**Progress on finding the strain along [111] under uniaxial stress that gives KMgH3 (cubic perovskite) the wanted phonon-limited electron mobility at 300 K along the stress**

We have been determining, by calculation with PBEsol in Quantum ESPRESSO 7.5, which strain along [111] under uniaxial stress gives KMgH3 (cubic perovskite) a phonon-limited electron mobility at 300 K along the stress of 996 cm²/(V s) to within 8 cm²/(V s). The mobility also draws on other calculations: HSE06 bands from VASP, and GGA electron–phonon couplings from Quantum ESPRESSO. The calculations could only be carried out at -2.25, -1.5, -0.75 and 0 %, so the answer has to be read from these settings.

The search opened with a run at 0 %, which gave 885 cm²/(V s). Since the first result was too low and had come from a setting at the edge of the range, every remaining candidate lay on a single side of it. The search moved to −0.75 %, and this run gave 943 cm²/(V s).

A linear estimate from the latest two points places the target at roughly −1.44 %, and the run at the nearest setting, −1.5 %, returned 995 cm²/(V s). The result matches the target of 996 cm²/(V s) within the tolerance, and with three runs made the search was finished.